We search for the share of In replaced by Al that brings the lattice parameter b of Ga5In3As8 (Cm) to 4.175 Å, with a tolerance of 0.006 Å. Each run uses MACE-MPA-0 in MACE. The calculations can be set up for the following settings and no others: 0, 33.3, 66.7 and 100 %.

At 100 %, the first calculation yields 4.058 Å. The first result, taken at an end of the range, was too low. This leaves only one direction open. Running with 33.3 % gives 4.134 Å. The last step went the right way but not far enough. The next run, at 0 %, gives 4.177 Å. This falls within the tolerance. The search is complete after three runs. An interpolation between the runs places exactly 4.175 Å at about 1.5 %.

The table gives each of these runs in the order in which they were carried out.

| share replaced (%) | b (Å) |
|---|---|
| 100 | 4.058 |
| 33.3 | 4.134 |
| 0 | 4.177 |